Target: a volume per atom of 17.194 Å³ for LaOs3Si2 (P6/mmm), within 0.007 Å³, to be reached by adjusting the strain along [11-20] under uniaxial stress. Runs use PET-OMat-S in UPET 0.3.1. Calculations are available at -1, 0, +1 and +2 % and at no other settings.

The first run, at +1 %, gives 17.139 Å³. Next run: +2 %, chosen because the value is too low and stretching a crystal usually gives it more volume. It gives 17.196 Å³. Target reached within the tolerance after two runs, so no further runs are needed.